Crystals of three elements: search for a crystal with the required band gap

This record covers a search among 11 crystals of three elements for a band gap of 2.242 eV within 0.200 eV. The band gap of each candidate was calculated individually, using PBE+D3 in Quantum ESPRESSO. The structures were not relaxed in these runs. They had been relaxed earlier with PBEsol.

Known values of the mean atomic mass for the candidates are tabulated below.

```
candidate  structure  mean atomic mass (u)
Na2MgSn     P6_3/mmc                    47
Pb3AsN          Pnma                   142
Ga6PN5          P3m1                    43
SrLiSn      P6_3/mmc                    71
Zn3P2O8       P2_1/c                    30
Zn4Te3Se        Amm2                    90
Ag2CO3        P2_1/m                    46
SnSiO4          Cmmm                    35
SiGeO4            C2                    27
Si2GeN4           Cc                    26
InCuTe2         R-3m                   108
```

The candidates were ordered using a trend found in earlier results for crystals of three elements: those with a higher mean atomic mass mostly had a smaller band gap.

The initial candidate, Pb3AsN, yielded a band gap of 0.000 eV. Since the value fell short of the target, Zn4Te3Se was chosen for its lower mean atomic mass of 90 u. The result was 0.780 eV. With the result too low, the search moved to a lower mean atomic mass: Ag2CO3 (46 u), which gave 0.547 eV. The result for Ag2CO3 moved away from the target, contrary to the rule of thumb, so the mean atomic mass was not all that counted. The search continued. To bring the value up, a lower mean atomic mass was needed. Si2GeN4, at 26 u, was calculated and returned 3.322 eV. By linear estimate, the target corresponded to a mean atomic mass of about 34 u. SnSiO4 was the closest remaining match at 35 u and gave 2.167 eV. This crystal satisfied the criterion, and the search was closed.